We look for the biaxial strain in the (001) plane that gives LaPd3 (Cu3Au type) a density of 10.23 g/cm³, within 0.02 g/cm³. Each run is a PBE calculation in GPAW 26.7.0. You can run the calculation at -3, -2, -1 and 0 %, but at no other setting.

The first run is at 0 %. It gives 10.01 g/cm³. The value so far is too low. Since stretching a crystal usually lowers its density, we move to -1 %. It gives 10.11 g/cm³. From the last two runs, a straight line points to about -2.2 %. We use -2 %, the nearest available setting. The result is 10.22 g/cm³. We are close enough to 10.23 g/cm³ now, so we stop. In total we made three runs.

The following table gives each run from the steps above, in the order they were made.

| strain (%) | density (g/cm³) |
|---|---|
| 0 | 10.01 |
| -1 | 10.11 |
| -2 | 10.22 |